**Screening crystals that contain carbon by elastic constant C33**

This memo tracks a search through 12 crystals that contain carbon for an elastic constant C33 of 427 GPa, within 10 GPa. Each candidate is run separately with PET-OMAD-S in UPET. From earlier calculations, the candidates have the following values of volume per atom:

| candidate | volume per atom (Å³) |
|---|---|
| TiNb3Si2C6 (P3m1) | 12.625 |
| ZrNbWC3 (P3m1) | 11.220 |
| ZrSiC2 (R3m) | 13.217 |
| TaVMo2C4 (R3m) | 10.033 |
| ZrVWC2 (R3m) | 11.949 |
| Cs2PtC2 (P-3m1) | 28.009 |
| Zr3Ta2MoC6 (P3m1) | 11.590 |
| Ta2NbC3 (I4/mmm) | 10.972 |
| NbSi3C4 (P3m1) | 11.257 |
| Si9C (R3m) | 17.988 |
| GeSn3C2 (I-4m2) | 19.511 |
| GePbC (P3m1) | 19.192 |

Earlier results for crystals that contain carbon show that a larger volume per atom mostly goes with a lower elastic constant C33. We use that to guide the choice. The first candidate is ZrNbWC3, and its elastic constant C33 comes out at 439 GPa. Since the value is too high, we try ZrVWC2, which has a larger volume per atom of 11.949 Å³. Result: 400 GPa. Since the value is too low, we try NbSi3C4, which has a smaller volume per atom of 11.257 Å³. Result: 446 GPa. Too high. Next is Zr3Ta2MoC6, whose volume per atom is larger at 11.590 Å³, and it gives 434 GPa. The search is done, since this crystal is the match. Total: four runs.